## Screening crystals that contain sodium for a target band gap

The search looked for a band gap of 2.537 eV, within 0.100 eV, among 12 crystals that contain sodium. Each candidate was calculated in turn in VASP at the r2SCAN level. The geometries used here came from an earlier relaxation with PBEsol. Below, the already known mean atomic mass is listed for every candidate.

| candidate | mean atomic mass (u) |
|---|---|
| Cs2NaSbCl6 (P4/mmm) | 62 |
| Na2Li2SO (R3m) | 18 |
| CsNaGeBr6 (F-43m) | 79 |
| Na3AgH4O4 (Cm) | 20 |
| NaAlTe2 (I4/mcm) | 76 |
| NaCoO2 (R-3m) | 28 |
| Na3LiO2 (Pn-3m) | 18 |
| Na2SbPN4 (I-4) | 32 |
| NaAuTe (P6_3/mmc) | 116 |
| Na2CdSnS4 (I-42m) | 51 |
| BaNaZrBiO6 (F-43m) | 56 |
| NaMgF3 (Pnma) | 21 |

For crystals that contain sodium, earlier results indicated that the band gap was mostly smaller where the mean atomic mass was higher. This rule guided the search.

1. The search began with NaAlTe2, which gave 1.678 eV.
2. The value lay below the target, so BaNaZrBiO6, with a lower mean atomic mass (56 u), followed. It gave 1.798 eV.
3. A candidate with a lower mean atomic mass was needed because the result was too low. Na2CdSnS4, with 51 u, gave 2.511 eV.

This crystal matched the target of 2.537 eV, and the search was ended after three runs.